### Finding the biaxial strain in the (0001) plane that gives B2SbAs (P3m1) a target volume per atom

The aim is to find the biaxial strain in the (0001) plane that brings the volume per atom of B2SbAs (P3m1) to 15.498 Å³, within 0.030 Å³. Each run is a PET-OMAD-S calculation in UPET 0.3.1. For reference, the available settings are -2.4, -1.6, -0.8 and 0 %, and no others.

At 0 %, the first calculation yields 15.700 Å³. The current value is too high. From physics, stretching a crystal usually gives it more volume, so the search steps to −1.6 %. This gives 15.272 Å³.

A linear estimate based on the two most recent runs points to about −0.76 %. Running at the nearest setting, −0.8 %, gives 15.482 Å³. The value is now close enough to 15.498 Å³, and the search ends after three runs.